To find the share of Cl replaced by I that brings the formation energy of Rb2CdCl4 (I4/mmm) to −1.2454 eV/atom (within 0.0200 eV/atom), I ran a series of PBEsol calculations in GPAW 26.7.0. For this I'm restricted to runs at 0, 25, 50, 75 and 100 %.

At 0 % the first calculation gives −1.6613 eV/atom. A run at one limit of the range gave a value that is too low. The search can only move inward from there. Next comes 50 %, with a result of −1.4918 eV/atom. The last step helped but wasn't enough, so I went further to 100 %, which comes out at −1.2547 eV/atom. That falls inside the tolerance, and the search took three runs in total.

I've put every run from above into the table below, in chronological order.

| share replaced (%) | formation energy (eV/atom) |
|---|---|
| 0 | −1.6613 |
| 50 | −1.4918 |
| 100 | −1.2547 |